## Finding the pressure that gives Ta3Nb3C2N4 (Cm) the volume per atom we want

I searched for the pressure at which the volume per atom of Ta3Nb3C2N4 (Cm) is 10.782 Å³, give or take 0.010 Å³, using r2SCAN in the unnamed code. Runs are possible at 0, 2.5, 5 and 7.5 GPa and at no setting in between.

The first run, at 5 GPa, gave 10.620 Å³. With the current value too low, and given that pressure lowers the volume per atom, the sensible next step was 0 GPa. It produced 10.775 Å³. With that, the target of 10.782 Å³ is met within the tolerance, and the search is done.